Which biaxial strain in the (001) plane brings the birefringence of KTaO3 (cubic perovskite) to 0.0134, within 0.0010? PBEsol calculations in VASP give the answer. We can run at -1.6, -0.8, 0, +0.8 and +1.6 % only.

The search starts at 0 %, which gives 0.0000. That is too low, and one run does not show which way to go, so a second run follows at -0.8 %: 0.0085. A straight line through the two latest runs hits the target at about -1.26 %. At -1.6 %, the nearest available setting, the result is 0.0128. That meets the target: at -1.6 %, the result is 0.0128, after three runs.